Using PBE in VASP, we look for the strain along [001] under uniaxial stress at which the volume per atom of WSnO5 (Pm) equals 13.81 Å³ to within 0.02 Å³. Keep in mind that calculations are available only at -3.6, -2.4, -1.2 and 0 %, so the answer has to be one of these settings.

We start at 0 % and obtain 14.07 Å³. So far the result is too high. Recall that stretching a crystal usually gives it more volume. Following that, we try -1.2 % next and obtain 13.94 Å³. Fitting a straight line to the last two results suggests -2.4 %. Rounding to the nearest available setting, we run -2.4 % and get 13.82 Å³. This meets the target of 13.81 Å³ within the tolerance, so no further runs are needed.